For HfO2 (P2_1/c), the task is to find the biaxial strain in the (001) plane at which the minimum direct gap comes to 4.053 eV, give or take 0.010 eV. The runs were done with PBEsol in CP2K. Since the calculations can only be done at -3, -1.5, 0, +1.5 and +3 %, the question really comes down to which of these settings gets closest.

A first run at 0 % gives 4.019 eV. This is below the target. With only one point it is not clear in which direction to move, so I tried −3 % next, which gives 4.186 eV. The results at −3 % and 0 % bracket the target. A run at −1.5 %, between them, gives 4.048 eV. Since this is within the tolerance, the search is finished, with three runs in total.